The task: find the biaxial strain in the (001) plane that gives Mo2C (Pbcn) a volume per atom of 12.515 Å³, within 0.010 Å³. We use MACE-MPA-0 in MACE. The available runs use -1, -0.5, 0, +0.5 and +1 %, and nothing lies in between.

The first run, at 0 %, gives 12.395 Å³. So far the value is too low. We know that stretching a crystal usually gives it more volume. This points to +1 % as the next setting, and it yields 12.517 Å³. With this value inside the tolerance, no further run is needed.